A density of 7.39 g/cm³, within 0.05 g/cm³, was sought for TiCu2PbO4 (I-4m2) by varying the pressure. All runs were performed with PBE in VASP 6.6.1. No settings other than 0, 5, 10 and 20 GPa can be used in the calculations.

The search was begun at 0 GPa, where 6.99 g/cm³ was obtained. Because pressure raises the density, a value that is too low indicates on which side the next setting should lie. Accordingly, 10 GPa was tried, with a result of 7.54 g/cm³. According to a straight line through the two latest results, the target lies at about 7.3 GPa. At 5 GPa, the nearest possible setting, 7.29 g/cm³ was obtained. The search was concluded without success. Neighbouring settings 5 GPa and 10 GPa give results on either side of 7.39 g/cm³, but outside the tolerance. A linear estimate puts the target at roughly 7.0 GPa, while the best available result is 7.29 g/cm³, for 5 GPa.